The target is a strain normal to the plane of -1.754 % for MgZn3O4 (Pmm2), with a tolerance of 0.200 %. The setting varied is the biaxial strain in the (001) plane. Each run uses PBE in GPAW. Calculations are available only at -1.5, -0.75, +0.75 and +1.5 %.

The starting point is +1.5 %. There the value is -2.279 %.

A result that is too low calls for a change of setting. The change is chosen because a crystal that is stretched in a plane usually gets thinner across it. +0.75 % is taken next. It yields -1.123 %. Between +0.75 % and +1.5 % there is no further setting. Their results enclose the target of -1.754 %. Neither lies within the tolerance. +1.5 % is closest, with -2.279 %. The target would be reached at about +1.16 % on a straight line.